I want to know at which pressure the band gap of Mg2GeSnO6 (R3) reaches 3.26 eV, within 0.02 eV. I answer this with PBEsol calculations in the unnamed plane-wave code. The available runs cover 0, 2, 4 and 8 GPa and nothing in between.

Starting at 4 GPa, I obtain 3.33 eV. Since the result is too high and one point gives no direction, I add a run at 0 GPa. It gives 3.17 eV.

By a linear estimate from the last two runs, the target lies near 2.2 GPa. I run the closest available setting, 2 GPa, and get 3.25 eV. That is close enough, so no further runs were needed.